Calculations with PBEsol in Quantum ESPRESSO are used to find the share of Ti replaced by Zr at which TiB2 (P6/mmm) has a lattice parameter a of 3.0893 Å, to within 0.0090 Å. No settings other than 0, 33.3, 66.7 and 100 % were considered in the runs.

A first run at 33.3 % gives 3.0679 Å.

The value is too low. Since one run does not show which way to go, a second run is made at 66.7 %, giving 3.1129 Å.

The target of 3.0893 Å falls between the results for 33.3 % and 66.7 %, which are adjacent settings, yet neither result is within the tolerance. 33.3 % comes closest, at 3.0679 Å. A straight line between the two results gives about 49 %.